A crystal with a minimum direct gap of 3.86 eV, within 0.10 eV, is sought among 11 crystals of three elements. One candidate at a time is calculated with LDA in the unnamed code. The table below gives the formation energy of each candidate. All values come from earlier calculations.

| candidate | structure | formation energy (eV/atom) |
|---|---|---|
| AlGaO3 | R3c | -2.80 |
| Al5As2P3 | R3m | -0.55 |
| AlInO3 | R3c | -2.60 |
| Sn2Se3S | P3m1 | -0.37 |
| MgZn3O4 | C2/m | -1.94 |
| La3LuO6 | Cm | -3.72 |
| ZnCdTe2 | R3m | -0.36 |
| Al2GaP3 | P3m1 | -0.54 |
| Zr3TiO8 | P4/mmm | -3.61 |
| ScAlO3 | R-3 | -3.61 |
| Zr3HfS8 | P-4m2 | -1.51 |

We rely on a trend found in earlier results for crystals of three elements. A higher formation energy there mostly comes with a smaller minimum direct gap. This trend informs which candidate to try. Starting with MgZn3O4, the result is 1.90 eV. The result is below the target. A lower formation energy is chosen next: La3LuO6, with -3.72 eV/atom, which gives 3.87 eV. The result agrees with the target of 3.86 eV within the tolerance. This crystal is the one looked for.